For Cs2BrCl (P4/mmm), the share of Cs replaced by Rb giving a lattice parameter c of 7.1678 Å, to within 0.0200 Å, was sought through a series of calculations with PBE in Quantum ESPRESSO 7.5. The runs were restricted to the following settings: 0, 25, 50, 75 and 100 %.

The search began at 75 %, where the calculation gave 6.9922 Å.

The result fell short of the target, but one run alone did not indicate the direction. A second run at 25 % gave 7.1781 Å. This lay within the tolerance, and no further settings were tried.